Tuning the shortest interatomic distance of HfN (rock salt) by pressure

My aim in this section is to find the pressure at which HfN (rock salt) attains a shortest interatomic distance of 2.256 Å, to within 0.005 Å. The calculations were done with PBE, using the unnamed plane-wave code. Calculations are available only at the following settings: -1, 0, 1.5 and 10 GPa.

The first run, at 0 GPa, gives 2.274 Å. The value so far is too high. Since pressure usually brings the atoms closer together, I move to 10 GPa, which gives 2.247 Å. Because 0 GPa and 10 GPa give results on opposite sides of the target, I next ran at 1.5 GPa, which lies between them, and found 2.270 Å. No setting meets the tolerance. The target of 2.256 Å lies between the results for 1.5 GPa and 10 GPa, two neighbouring settings, but neither comes close enough. The nearer of the two is 10 GPa, with 2.247 Å, and a straight line between the two results reaches the target at about 6.7 GPa.